### Density of states near the Fermi level of MoSi2 (I4/mmm) as a function of thickness of a film with (001) faces

Search over thickness of a film with (001) faces for MoSi2 (I4/mmm). Target density of states near the Fermi level: 0.48 states/eV per atom ± 0.04 states/eV per atom. Method PBEsol, program VASP. The available settings are 3.9, 7.8, 11.7 and 15.6 Å, and no others can be run.

At 11.7 Å the result is 0.35 states/eV per atom.

Result too low, direction unknown. At 7.8 Å: 0.51 states/eV per atom. This is within tolerance of the target, so the search ends.